Take InSe (R3m). Which pressure gives it a band gap of 1.581 eV, to within 0.010 eV? We'll find out by running MGGAC in VASP 6.6.1. Before these runs, the structures had already been relaxed, using r2SCAN+D3(BJ). The choices are 0, 2, 4 and 6 GPa. Those are the only settings we can run.

First run: 0 GPa. Result: 1.615 eV. Too high at the extreme setting. So we can drop that end and look only the other way. 4 GPa is next. The result is 1.455 eV. The target is caught between 0 GPa and 4 GPa. We go to 2 GPa, between the two, and get 1.563 eV. No setting hits the target. 1.581 eV falls between the results of 0 GPa and 2 GPa, which are neighbours. Both miss the tolerance. 2 GPa comes closest, at 1.563 eV. Drawing a line between them, we would hit the target near 1.3 GPa.